Calculations with SevenNet-l3i5+D3(BJ) in SevenNet 0.13.0 are used to find the biaxial strain in the (0001) plane at which La4ZrSi2O12 (R-3) attains a density of 6.706 g/cm³, to within 0.010 g/cm³. Calculations are available only at the settings -2.4, -1.6, -0.8 and 0 %.

The opening run is made at 0 % and gives 6.605 g/cm³.
Physical reasoning fixes the next step. The present value is too low, and stretching a crystal usually lowers its density, so the search continues with −0.8 %, giving 6.668 g/cm³.
The last two runs, joined by a straight line, point to roughly −1.28 %. At −1.6 %, the closest setting that can be used, the result is 6.732 g/cm³.
Between the neighbouring settings −1.6 % and −0.8 % the result passes the target of 6.706 g/cm³, yet neither value is within the tolerance. The best available approximation is −1.6 %, which gives 6.732 g/cm³. Linear interpolation places the target at roughly −1.28 %.

In the order in which they were performed, the runs are as follows.

| strain (%) | density (g/cm³) |
|---|---|
| 0 | 6.605 |
| −0.8 | 6.668 |
| −1.6 | 6.732 |